### Finding the biaxial strain in the (100) plane that gives MgZnO2 (P-4m2) a chosen in-plane stress

At which biaxial strain in the (100) plane does the in-plane stress of MgZnO2 (P-4m2) reach 4.95 GPa? We allow a tolerance of 0.50 GPa and find the answer with SCAN calculations in VASP 6.6.1. Before we look for an answer, keep in mind that calculations can only be run at a fixed set of settings, namely -2, -1, +1 and +2 %.

The search starts at -2 %, where the result is -4.43 GPa. At this point the result is too low. Here a basic fact helps us: more stretching needs more tensile stress. Following it, we choose -1 % for the next run and obtain -2.35 GPa. The last two runs define a straight line, and that line reaches the target near +2.5 %. The closest setting on offer is +2 %. It gives 4.93 GPa. This is close enough to the target of 4.95 GPa, so the search ends after three runs.